Which of 9 crystals that contain carbon has an estimated Vickers hardness of 4.7 GPa, within 0.6 GPa? The estimated Vickers hardness is calculated with MACE-MPA-0 in MACE, one candidate at a time. The table below lists the bulk modulus of each candidate from earlier calculations.

| candidate | structure | bulk modulus (GPa) |
|---|---|---|
| GeSn2C | P-4m2 | 77.58 |
| Si3Ge3SnC | Amm2 | 67.75 |
| Si8Ge3C5 | I-4m2 | 132.98 |
| Si3Ge3SnC | Cm | 62.07 |
| Si2Ge2SnC | P3m1 | 82.33 |
| Si4SnC5 | I-4m2 | 195.16 |
| Si5Ge2Sn2C | Cm | 67.98 |
| SnC7 | P-43m | 214.87 |
| Si5SnC6 | P3m1 | 196.23 |

Earlier results for crystals that contain carbon show that those with a higher bulk modulus mostly have a higher estimated Vickers hardness. This trend guides the choice of candidates.

The first candidate is GeSn2C, with an estimated Vickers hardness of 4.0 GPa.

Being below the target, this calls for a higher bulk modulus. Si2Ge2SnC, at 82.33 GPa, gives 5.2 GPa.

With a result inside the tolerance, this is the crystal sought, found after two runs.